This search runs through 11 crystals of space group P31m one by one. It stops at a Young's modulus of 56 GPa, within 10 GPa. All calculations use PET-MAD-S 1.6 in UPET. The table lists the mean nearest-neighbour distance for each candidate. The values come from earlier calculations.

```
candidate	mean nearest-neighbour distance (Å)
Mg3Zn3Cd4Hg2S12	2.435
Mg3TeS2	2.503
Al3GaIn2P6	2.391
ScIn5N6	2.139
Al5GaN6	1.893
Al5GaAs6	2.457
Ta2NbV3N6	1.916
Al5GaSb6	2.671
Ga6AsN5	1.995
Al3GaB2N6	1.704
Al5GaP6	2.368
```

For crystals of space group P31m, mean nearest-neighbour distance and Young's modulus tend to move in opposite directions. Earlier results show a larger mean nearest-neighbour distance mostly paired with a lower Young's modulus. This steers the choice.

The search starts with Al5GaAs6. The result is 100 GPa. Too high. Mg3TeS2, with a larger mean nearest-neighbour distance of 2.503 Å, comes next. It yields 47 GPa. This is the crystal sought. The search ends.